At which strain along [001] under uniaxial stress does the maximum zone-centre phonon frequency without LO shift of BaLaGaO4 (I4mm) reach 534.1 cm⁻¹, within 2.0 cm⁻¹? I answer this with PBE calculations in VASP 6.6.1. The settings I can compute are limited to -3, -1.5, 0, +1.5 and +3 %.

I start at 0 % and obtain 551.6 cm⁻¹. That is too high, and one run does not show which way to go, so I try +1.5 %. It gives 559.3 cm⁻¹. Drawing a straight line through the last two results puts the target near -3.4 %. At -3 %, the nearest setting, I obtain 529.8 cm⁻¹. The target lies between the results at -3 % and 0 %, so I run -1.5 %, between them. It gives 538.9 cm⁻¹. I found no setting that works. The target of 534.1 cm⁻¹ lies between the results for -3 % and -1.5 %, which are neighbours in the list, yet both miss the tolerance. Closest: -3 %, with 529.8 cm⁻¹. Linear interpolation puts the target near -2.3 %.